Finding the shear strain between [110] and [001] that gives ZnTe (zinc blende) a target band gap

Using PBEsol in Elk, I searched for the shear strain between [110] and [001] that gives ZnTe (zinc blende) a band gap of 1.019 eV, within 0.006 eV. The calculations start from structures previously relaxed with HSE06. My calculations cover 0, +1.2, +2.4 and +3.6 % and nothing else.

At 0 %, the first result is 1.056 eV.
At the extreme setting used first, the computed value is too high. The remaining settings lie on a single side, and +1.2 % is taken next. It gives 1.019 eV.
With this, the search is done. The result is within the tolerance, and it took two runs.